Identification among crystals that contain gallium of a crystal with a given minimum direct gap

The aim is to identify, among 12 crystals that contain gallium, one whose minimum direct gap equals 1.21 eV within 0.10 eV. Each candidate is calculated separately in ABINIT using PBEsol. The table below shows the formation energy of each candidate, as obtained in earlier calculations.

| candidate | formation energy (eV/atom) |
|---|---|
| AlGaInN3 (C2/m) | -0.3783 |
| Ga2O3 (Cmcm) | -1.6808 |
| Ga3AsP2 (Cm) | -0.3617 |
| Ga5InAs3P3 (Pm) | -0.3173 |
| Al2Ga3As2P3 (R3m) | -0.4226 |
| ScAl3Ga2N6 (Cm) | -1.2432 |
| Ca2TaGaO6 (I4/m) | -2.8465 |
| Ga5SbP4 (I-4) | -0.3250 |
| Al2Ga2GeO8 (C2/m) | -2.3496 |
| AlGa3S6 (R3) | -0.7152 |
| Ga3As2P (P6_3mc) | -0.3290 |
| Al4GaP5 (Cm) | -0.5414 |

Earlier results for crystals that contain gallium show that those with a higher formation energy mostly have a smaller minimum direct gap. This trend guides the choice of the next candidate.

For the first candidate, Ga2O3, the calculation yields 1.55 eV.

Too high, so ScAl3Ga2N6 is tried next, with a higher formation energy of -1.2432 eV/atom. Its result is 3.13 eV.

Contrary to expectation, ScAl3Ga2N6 gives a value further from the target. The formation energy is evidently not the only factor, and the search proceeds. With the value too high, Ga5InAs3P3 is chosen next for its higher formation energy of -0.3173 eV/atom. The calculation returns 0.72 eV.

A linear estimate from the two most recent results places the target near a formation energy of -0.5056 eV/atom. The closest remaining candidate is Al4GaP5 (-0.5414 eV/atom), which yields 1.93 eV.

The straight line defined by the last two results meets the target at a formation energy of approximately -0.4081 eV/atom. The next calculation is therefore for Al2Ga3As2P3, whose formation energy of -0.4226 eV/atom is the closest available, and it gives 1.22 eV.

This crystal therefore meets the target of 1.21 eV within the tolerance and is the one sought.